Which isotropic strain gives HfO2 (fluorite) a shortest interatomic distance of 2.197 Å, within 0.004 Å? To find out, we ran LDA calculations in the unnamed code at several settings. Only the settings -3, -2.5, -1, 0, +1, +1.5, +2.5 and +3 % were available for the runs.

Starting at 0 %, we obtain 2.165 Å. With the value too low, the choice of the next setting follows from the fact that stretching the lattice lengthens the bonds. Accordingly, +2.5 % is tried next, and it yields 2.220 Å. Based on a linear estimate through the last two runs, the target should lie at about +1.45 %. At +1.5 %, the nearest available setting, the result is 2.198 Å. The result is close enough to the target of 2.197 Å, and the search stops after three runs.